# Setting the mean nearest-neighbour distance of ZnCdTe2 (P3m1) by varying the biaxial strain in the (0001) plane

We look for the biaxial strain in the (0001) plane that brings the mean nearest-neighbour distance of ZnCdTe2 (P3m1) to 2.6927 Å, allowing a tolerance of 0.0009 Å. The calculations use PBEsol in GPAW. Calculations are available only at -0.8, 0, +0.8 and +1.6 %, so the answer has to be one of these settings.

The first run, at +1.6 %, gives 2.6989 Å. With the value too high, the relevant fact is that stretching a crystal usually moves its atoms apart. Accordingly the next run uses 0 %, giving 2.6866 Å. A straight line through the last two runs reaches the target at about +0.79 %. The nearest available setting is +0.8 %, which gives 2.6926 Å. The run at +0.8 % gives 2.6926 Å and so meets the target. In total we needed three runs.